Finding a crystal with a target minimum optical phonon frequency among crystals of space group P6/mmm

The aim is to find, among 9 crystals of space group P6/mmm, one with a minimum optical phonon frequency of 69.4 cm⁻¹ to within 10.0 cm⁻¹. Each candidate is calculated in turn with LDA in VASP 6.6.1. Below is the volume per atom of each candidate, as obtained in earlier calculations.

| candidate | volume per atom (Å³) |
|---|---|
| SrPd5 | 17.6 |
| TiCu2 | 12.4 |
| BaAu5 | 20.9 |
| TaCu2 | 13.0 |
| YB2 | 11.6 |
| BaPd5 | 18.3 |
| HfB2 | 9.6 |
| NbB2 | 9.0 |
| MgB2 | 9.2 |

Earlier results for crystals of space group P6/mmm show that those with a larger volume per atom mostly have a lower minimum optical phonon frequency. This guides the choice of candidates.

We begin with BaAu5, which gives 50.9 cm⁻¹. Since the value is below the target, we turn to BaPd5, with a smaller volume per atom of 18.3 Å³. It returns 62.7 cm⁻¹. This crystal falls within the tolerance and is therefore the match. The search took two runs.